For MgZn2O3 (P3m1), a volume per atom of 12.10 Å³ is wanted, with a tolerance of 0.01 Å³. The strain along [11-20] under uniaxial stress is changed from run to run, and the volume per atom is calculated each time with SevenNet-l3i5+D3(BJ) in SevenNet 0.13.0. It should be kept in mind that runs are possible at -1.2, 0, +1.2 and +2.4 % and at no other settings.

To begin with, a calculation is made at 0 %. It gives 12.07 Å³.

A value that is too low has been obtained. As stretching a crystal usually gives it more volume, the next run is made at +1.2 %. This run yields 12.10 Å³. The result is close enough to the target, 12.10 Å³, and no further runs are needed. In total, two runs were made.